The aim here is to find the strain along [010] under uniaxial stress at which NbW3Mo2 (Amm2) attains a density of 14.29 g/cm³, to within 0.01 g/cm³. The density is computed with r2SCAN in VASP. No settings other than 0, +0.75, +1.5 and +2.25 % were considered in the runs.

A first calculation at 0 % gives a value of 14.33 g/cm³. The current value is too high, and the physics offers a clear guide here: stretching a crystal usually lowers its density. Following this, the search turns to +1.5 %, where the value is 14.24 g/cm³. A straight line through the last two runs reaches the target at about +0.67 %. The nearest available setting is +0.75 %, which gives 14.29 g/cm³. That result is close enough to the target, so no further runs are needed. In total the search took three runs.